Screening crystals of space group P-43m that contain germanium for a chosen bulk modulus

In this section I try to find which of 13 crystals of space group P-43m that contain germanium has a bulk modulus of 53 GPa to within 4 GPa, calculating the bulk modulus of one candidate after another with PET-OMat-S in UPET 0.3.1.

The following table summarises the volume per atom of each candidate as known from earlier calculations.

```
candidate    volume per atom (Å³)
Sc4Au4Ge3Sn                 21.29
Ge3As4                      24.17
ZrHf3Pt4Ge4                 19.68
Li4Ga4SiGe3                 17.73
Nb4Co4SiGe3                 15.44
Si4Ge3Sn                    23.39
Li4Ga4Si3Ge                 17.17
Ti4PdPt3Ge4                 17.84
Zr3HfPt4Ge4                 19.83
Si3Ge4Sn                    23.73
Sr4GeBr4                    41.94
Si3Ge5                      22.39
Si4GeSn3                    26.38
```

Among crystals of space group P-43m that contain germanium, previous results suggest that when the volume per atom is larger, the bulk modulus is mostly lower, so this relation was used to select candidates.

Starting with ZrHf3Pt4Ge4, the bulk modulus comes out as 145 GPa. Since the result is too high, I chose a crystal with a larger volume per atom next, namely Si4GeSn3 (26.38 Å³), and it gives 56 GPa. Since this result lies within the tolerance, this crystal is the one being looked for, and the search was complete after two runs.